### Locating a desired shear modulus among crystals that contain yttrium

To find which of 15 crystals that contain yttrium has a shear modulus of 151.25 GPa within 4.00 GPa, I calculated the candidates one by one using CP2K at the rev-vdW-DF2 level. The table below lists the mean nearest-neighbour distance of each candidate, taken from earlier calculations.

\begin{tabular}{lrr}
\hline
candidate & structure & mean nearest-neighbour distance (Å) \\
\hline
YSc2N3 & Immm & 2.2689 \\
YP & rock salt & 2.8276 \\
YN & rock salt & 2.4489 \\
YPd3 & Cu3Au type & 2.9022 \\
YAuSn & half-Heusler & 2.9115 \\
CaYAsS & P4/mmm & 2.8752 \\
YAlN2 & R-3m & 2.2184 \\
YAl2 & cubic Laves & 2.9402 \\
YAs & rock salt & 2.9062 \\
YSb & rock salt & 3.0994 \\
YZn & CsCl type & 3.0824 \\
CaYSbS & P4/mmm & 2.9820 \\
YCd3 & Fm-3m & 3.0974 \\
YB2 & P6/mmm & 2.1694 \\
YAl2InN4 & P-42m & 2.0095 \\
\hline
\end{tabular}

Among crystals that contain yttrium, a larger mean nearest-neighbour distance has mostly gone with a lower shear modulus in earlier results. This guided the choice of candidates.

A first calculation for YAs gave 54.15 GPa. As the result was below the target, the next candidate needed a smaller mean nearest-neighbour distance. YB2, with 2.1694 Å, gave 152.14 GPa. The calculation for YB2 gave 152.14 GPa, which meets the target of 151.25 GPa.